**On the pressure required for a given mean nearest-neighbour distance in InNiAu2Sn (P3m1)**

Using CP2K and PBE, a series of runs was performed on InNiAu2Sn (P3m1) to locate the pressure at which its mean nearest-neighbour distance equals 2.735 Å within 0.002 Å. Results can be obtained at 0, 1.5, 3 and 4.5 GPa, but not at intermediate or further settings.

Starting at 0 GPa, the calculation returns 2.758 Å. So far the value is too high. It is known that pressure usually brings the atoms closer together. The search therefore continues with 1.5 GPa, and the result is 2.745 Å. A straight line through the last two runs reaches the target at about 2.7 GPa. The nearest available setting, 3 GPa, gives 2.734 Å. This result is close enough to the target, within the stated tolerance, and the search ends at this point.